# A crystal with the wanted minimum direct gap among crystals that contain bismuth

The target was a minimum direct gap of 1.6 eV, within 0.1 eV. The candidates were 12 crystals that contain bismuth. I calculated one at a time, with HSE06 in VASP. I didn't relax the structures with the method used here. They had been relaxed with PBE+D3(BJ) beforehand.

For guidance I used the mean atomic mass, which is known for all of them:

```
candidate      structure  mean atomic mass (u)
Bi4TeSe4O             Cm                129.54
Bi4Te4SeS           C2/m                145.74
BiSbSe2I2         P2_1/m                123.75
BiSbS3               R3m                 85.38
Ta2BiPS4O4            Cm                 66.17
Bi2SeS2            P-3m1                112.21
ScBiSb2Te3Se3         Pm                111.72
Bi2Se3              Pnma                130.97
CuBiS2              Pnma                 84.16
Be2BiI              P3m1                 88.48
Cu2BiSbS4         P2_1/m                 73.26
KBiO2               P4mm                 70.02
```

Earlier results help here. For crystals that contain bismuth, those with a higher mean atomic mass mostly show a smaller minimum direct gap. So the mean atomic mass guides the search.

ScBiSb2Te3Se3 came first, with a result of 1.1 eV.

The value was too low, so the next candidate needed a lower mean atomic mass. Be2BiI has 88.48 u. Its result was 0.3 eV.

The rule of thumb failed for Be2BiI. Its result moved away from the target, so mean atomic mass doesn't decide everything. The search went on. To bring the value up, the next candidate has a lower mean atomic mass: Ta2BiPS4O4 (66.17 u). The result is 3.2 eV.

A linear estimate from the last two results points to a mean atomic mass near 78.48 u. The closest remaining candidate is Cu2BiSbS4 (73.26 u). The result was 1.6 eV.

Cu2BiSbS4 hits the target at 1.6 eV, after four runs.